For GaBN2 (P3m1), the density is to reach 5.292 g/cm³, within 0.020 g/cm³. The biaxial strain in the (0001) plane needed for this is found with SCAN calculations in GPAW. Values can be obtained at -2, -1, 0, +1 and +2 %, but not in between.

The search starts at 0 %. This gives 5.113 g/cm³. So far the value is too low. It is known that stretching a crystal usually lowers its density. The search therefore moves to −1 %, which gives 5.198 g/cm³.

A linear estimate from the last two runs puts the target near −2.1 %. The closest available setting is −2 %, which gives 5.286 g/cm³. The result is close enough to the target. The search took three runs.